Which of 9 crystals of space group R-3 has a density of 3.531 g/cm³, within 0.100 g/cm³, is determined with rVV10 in the unnamed code, the density being calculated for one candidate at a time.

The table below gives the mean atomic mass, which is known beforehand for each candidate.

| candidate | mean atomic mass (u) |
|---|---|
| SiSbTe3 | 107 |
| InGeTe3 | 114 |
| SiBiTe3 | 124 |
| Li2ReCl6 | 46 |
| ZnSiSe3 | 66 |
| Cu2GeCl6 | 46 |
| La2MnCdO6 | 54 |
| MgAsSe3 | 67 |
| Ni2PtSe6 | 87 |

It is known from earlier results for crystals of space group R-3 that the density is mostly higher when the mean atomic mass is higher. The search is directed accordingly. As the first candidate, InGeTe3 is calculated, and its density comes out as 5.756 g/cm³. This is too high, so a crystal with a lower mean atomic mass is taken next: ZnSiSe3, with 66 u. It gives 4.885 g/cm³. Too high a value is obtained, so the search moves to a lower mean atomic mass. For Li2ReCl6, with 46 u, the result is 3.562 g/cm³. This crystal matches the target of 3.531 g/cm³, and the search is stopped.